The minimum direct gap of crystals of space group C2: a screening for a specified value

From a set of 11 crystals of space group C2, a crystal with a minimum direct gap of 2.97 eV, within 0.20 eV, is to be found. For this, G0W0@PBE calculations in VASP are carried out on one candidate after another. Prior to these calculations, the structures had been relaxed with PBE.

For all candidates, the mean atomic mass is available beforehand, as listed below.

```
candidate,mean atomic mass (u)
AlGaN2O8,21.06
ZrSi2O6,27.04
GePb2O6,64.78
Sn2CO6,38.38
Zr2GeO6,39.01
Si2SnO6,30.10
HfSi2O6,36.74
LiAlAs2O7,26.89
ScInSi2O7,29.81
TiWBi2O8,64.80
Si2CO6,18.24
```

Among crystals of space group C2, earlier results indicate that a higher mean atomic mass mostly goes with a smaller minimum direct gap. The search uses this as a guide.

The first candidate is ZrSi2O6, with a calculated minimum direct gap of 7.67 eV.

Since the value exceeds the target, the next candidate should have a higher mean atomic mass. The calculation for TiWBi2O8, whose mean atomic mass is 64.80 u, gives 3.06 eV.

This lies within the tolerance, and the crystal is accordingly the one being looked for.